### TiNbN2 (P4/mmm): setting the density of states near the Fermi level by changing the share of N replaced by C

This search looks for the share of N replaced by C at which the density of states near the Fermi level of TiNbN2 (P4/mmm) comes to 0.45 states/eV per atom, within 0.01 states/eV per atom. Each run uses PBEsol in SIESTA 5.4.2. Only the values 0, 25, 50, 75 and 100 % can be sampled in the calculations.

The first run, at 50 %, gives 0.34 states/eV per atom. This is too low. One run does not show which way to go, so a second run is made at 75 %. It gives 0.33 states/eV per atom. The step was in the wrong direction. Going the other way, to 25 %, gives 0.40 states/eV per atom. The value moved toward the target but did not reach it. The next run goes further, to 0 %. It gives 0.45 states/eV per atom. This meets the target of 0.45 states/eV per atom within the tolerance. The search ends.